To see at which pressure TiAl (P4/mmm) attains a change in volume per atom of −3.77 %, within 0.20 %, we run a sequence of calculations with PET-OMat-S in UPET. We should keep in mind that runs can only be made at the following settings: 2, 4, 6 and 8 GPa.

We begin at 2 GPa and obtain −1.72 %. With the first run at one end of the range and its value too high, there is only one direction left to search. 4 GPa comes next and yields −3.68 %. The result is close enough to the target of −3.77 %, and no further runs are needed.